Which of 14 crystals of space group Pm has a volume per atom of 16.2 Å³, within 0.5 Å³? The volume per atom is calculated with LDA in VASP 6.6.1, one candidate at a time. The mean atomic mass of each candidate, known beforehand, is listed below.

```
candidate,mean atomic mass (u)
B2AsN,27.6
PdPt3Si4,100.5
LaLu2YO6,67.4
Zn8Cd2Te3Se4S3,77.1
SiGe,50.4
LaTi3Si4,49.4
W3MoTe5Se3,126.9
Cd8Se7S,92.8
Zn5CdHg2Se8,92.0
GaSb7As8,95.1
In7BAs2P6,71.9
B2AsP,31.9
AlGa2InP4,50.6
NbWCN,75.7
```

In earlier results for crystals of space group Pm, mean atomic masses and volumes per atom mostly rise together: a higher mean atomic mass, a larger volume per atom. The selection follows this trend. We start with Zn8Cd2Te3Se4S3 and obtain 23.3 Å³. The result is above the target. We move to a lower mean atomic mass and take SiGe (50.4 u), which gives 21.1 Å³. Above the target. Next is B2AsN, whose mean atomic mass is lower at 27.6 u, with a result of 9.9 Å³. Linear estimate: mean atomic mass ≈ 40.4 u. Closest remaining candidate: B2AsP, at 31.9 u. Result: 12.4 Å³. Too low, so next comes a crystal with a higher mean atomic mass: LaTi3Si4, at 49.4 u. It gives 16.9 Å³. The search stops here. To reach the target of 16.2 Å³, the crystal should have a mean atomic mass between 31.9 u and 49.4 u. No untried candidate lies in this window. The nearest value came from LaTi3Si4: 16.9 Å³.